Finding the biaxial strain in the (0001) plane that gives YAl2GaO6 (R32) a chosen band gap

For YAl2GaO6 (R32), the band gap depends on the biaxial strain in the (0001) plane. The search seeks a band gap of 2.177 eV, within 0.020 eV. The calculations use CP2K with PBE. The possible settings are 0, +1, +2 and +3 %. Values between them were not calculated.

A first calculation at +1 % yields 2.504 eV.

This exceeds the target. A second run is needed to find the direction. At +3 %, the value is 2.170 eV.

This is close enough to the target. The search took two runs in all.

Interpolating between the runs, exactly 2.177 eV corresponds to about +2.96 %.